**A screen of crystals that contain nitrogen for a target minimum direct gap**

We searched 11 crystals that contain nitrogen for a minimum direct gap of 1.1 eV (within 0.1 eV). The minimum direct gap of each candidate was computed in turn with vdW-DF-cx in VASP 6.6.1. The mean nearest-neighbour distance of each candidate is known from earlier calculations and is listed below.

| candidate | structure | mean nearest-neighbour distance (Å) |
|---|---|---|
| KN3 | R-3m | 1.60 |
| YGaN2 | P3m1 | 2.02 |
| SiGe5N8 | R-3m | 1.93 |
| LiN3 | C2/m | 1.43 |
| BN | wurtzite | 1.57 |
| GaN | zinc blende | 1.95 |
| AlN | wurtzite | 1.90 |
| ZrNCl | R-3m | 2.33 |
| Si2GeSn3N8 | Cm | 1.92 |
| Y2Sc2InN5 | C2/m | 2.28 |
| BN | P-6m2 | 1.45 |

Earlier results for crystals that contain nitrogen show that those with a larger mean nearest-neighbour distance mostly have a smaller minimum direct gap, and we use this to guide the choice among them. For BN (P-6m2), the first candidate, we obtain 4.4 eV. Being above the target, this calls for a candidate with a larger mean nearest-neighbour distance. Si2GeSn3N8, at 1.92 Å, gives 1.1 eV. This is within the tolerance of the target value, so this crystal is the one we were looking for, found after two runs.